### Candidates among crystals that contain niobium for a required mean nearest-neighbour distance

A mean nearest-neighbour distance of 2.199 Å, within 0.030 Å, was sought among 15 crystals that contain niobium by calculating one candidate at a time with r2SCAN+SOC in the unnamed code. The mean atomic mass of each candidate is already known and is listed below.

<table>
<tr><th>candidate</th><th>structure</th><th>mean atomic mass (u)</th></tr>
<tr><td>Nb3Se4</td><td>P6_3/m</td><td>84.94</td></tr>
<tr><td>Nb3MoN4</td><td>Pmm2</td><td>53.84</td></tr>
<tr><td>NbW</td><td>Cmmm</td><td>138.37</td></tr>
<tr><td>NbMo</td><td>CsCl type</td><td>94.43</td></tr>
<tr><td>Ta4NbC4</td><td>I4/m</td><td>96.08</td></tr>
<tr><td>Nb2Mo2CN3</td><td>P3m1</td><td>53.97</td></tr>
<tr><td>Nb3Au</td><td>Pm-3n</td><td>118.92</td></tr>
<tr><td>NbSi5C6</td><td>P3m1</td><td>25.45</td></tr>
<tr><td>Nb3VN4</td><td>Pmm2</td><td>48.21</td></tr>
<tr><td>TaNb2W5</td><td>I4/mmm</td><td>160.75</td></tr>
<tr><td>Nb3S4</td><td>P6_3/m</td><td>58.14</td></tr>
<tr><td>Ta3NbSi2</td><td>Fmm2</td><td>115.32</td></tr>
<tr><td>Nb3Sn</td><td>Pm-3n</td><td>99.36</td></tr>
<tr><td>NbCu</td><td>NiAs type</td><td>78.23</td></tr>
<tr><td>TaNb5</td><td>F-43m</td><td>107.58</td></tr>
</table>

For crystals that contain niobium, earlier results indicate that the mean nearest-neighbour distance is mostly larger where the mean atomic mass is higher. This was taken into account when the candidates were chosen. For Nb3Sn, the first candidate, the calculation gave 2.731 Å. The target having been exceeded, NbSi5C6 was chosen for its lower mean atomic mass of 25.45 u. Its calculation gave 1.907 Å. A straight line through the last two results places the target at a mean atomic mass of about 51.64 u. Of the remaining candidates, Nb3MoN4 comes nearest (53.84 u), and it gave 2.189 Å. The search was accordingly concluded, this crystal being the one that was looked for.